For ZnGa2O4 (spinel), we look for the strain along [111] under uniaxial stress at which the band gap comes to 2.43 eV within 0.01 eV. All runs use PBE and are done in FLEUR. Before these calculations, all structures had been relaxed with PBEsol. Runs can be done at 0, +1.2, +2.4 and +3.6 %, but not at any setting in between or beyond.

At +3.6 %, the first result is 2.34 eV.

The first run used the setting at one end of the range, and its value came out too low. That leaves only settings on one side, so the next run uses +1.2 %. It gives 2.51 eV.

Drawing a straight line through the last two points puts the target near +2.3 %, so we run at +2.4 %, the closest setting available, and get 2.43 eV.

That is close enough to the target of 2.43 eV, so the search ends after three runs.